**Screening crystals that contain molybdenum for a target formation energy**

Which of 9 crystals that contain molybdenum has a formation energy of -0.47 eV/atom, within 0.04 eV/atom? The formation energy is calculated for one candidate at a time with r2SCAN in VASP 6.6.1.

Earlier calculations give the following values of mean nearest-neighbour distance for the candidates.

| candidate | structure | mean nearest-neighbour distance (Å) |
|---|---|---|
| WMo3N4 | C2/m | 2.161 |
| TiTaMoSi6 | P2 | 2.533 |
| TaW2Mo | C2/m | 2.755 |
| W3MoO12 | I4mm | 1.820 |
| VMo | Cmmm | 2.612 |
| TiMoSeS | P3m1 | 2.483 |
| ZrWMo2N4 | P2/m | 2.183 |
| HfTiMo2S8 | C2/m | 2.435 |
| W5Mo2C7 | Cm | 2.198 |

For crystals that contain molybdenum, earlier results point to a trend: a larger mean nearest-neighbour distance mostly comes with a higher formation energy. The choice of candidates follows it. For W3MoO12, the first candidate, the result is -2.25 eV/atom. With the value below the target, VMo is tried next for its larger mean nearest-neighbour distance of 2.612 Å. The result is -0.11 eV/atom. According to a straight line through the last two results, the target corresponds to a mean nearest-neighbour distance near 2.479 Å. TiMoSeS, whose mean nearest-neighbour distance of 2.483 Å is closest among those left, yields -0.79 eV/atom. The last two results, joined by a straight line, point to a mean nearest-neighbour distance of about 2.544 Å. Taking TiTaMoSi6 (2.533 Å), the closest remaining, gives -0.47 eV/atom. Since the result falls within the tolerance of the target, this crystal is the answer and the search ends.